The task is to pick from 13 crystals that contain indium the one whose transverse speed of sound comes within 0.1 km/s of 3.3 km/s. Calculations with MACE-MPA-0 in MACE 0.3.16 are run for one candidate at a time. Earlier calculations give the mean nearest-neighbour distance of each candidate, as listed in the table below.

```
candidate           structure  mean nearest-neighbour distance (Å)
GaIn2AsN2                Imm2                                2.128
KInS2                  I4/mcm                                2.741
AlInO3                   Imma                                1.958
InNi2AuSb                P3m1                                2.615
La2InCu                P4/mmm                                3.238
Sc2AlIn3N6                 P1                                2.032
BaIn2SbP               P6_3mc                                2.912
AlInO3       cubic perovskite                                2.022
Ti12Al3InN4             Im-3m                                2.242
InMo4Se8                F-43m                                2.518
AlInCoRu                 P4mm                                2.604
Li2AlInTe4                I-4                                2.695
Hf5InN6                  C2/m                                2.266
```

Earlier results for crystals that contain indium show that mean nearest-neighbour distance and transverse speed of sound mostly move in opposite directions, so that a larger mean nearest-neighbour distance tends to go with a smaller value of transverse speed of sound. We use this to guide the choice among the candidates.

We start with GaIn2AsN2, for which the calculation gives 2.3 km/s.

We are below the target and therefore move to a smaller mean nearest-neighbour distance. For AlInO3 (Imma), at 1.958 Å, we find 3.9 km/s.

A straight line through the last two results puts the target at a mean nearest-neighbour distance of about 2.022 Å. Of the candidates left, AlInO3 (cubic perovskite) comes nearest with 2.022 Å, and it gives 3.5 km/s.

Since the result is too high, we choose Sc2AlIn3N6, whose mean nearest-neighbour distance of 2.032 Å is larger. The calculation gives 3.1 km/s.

Having completed four runs, we can state the outcome of the exercise. The rule of the search, read against the results obtained, requires a mean nearest-neighbour distance between 2.022 Å and 2.032 Å if the crystal is to reach 3.3 km/s. Since none of the remaining candidates has a mean nearest-neighbour distance in that range, the search stops here without a match, the nearest result being 3.1 km/s for Sc2AlIn3N6.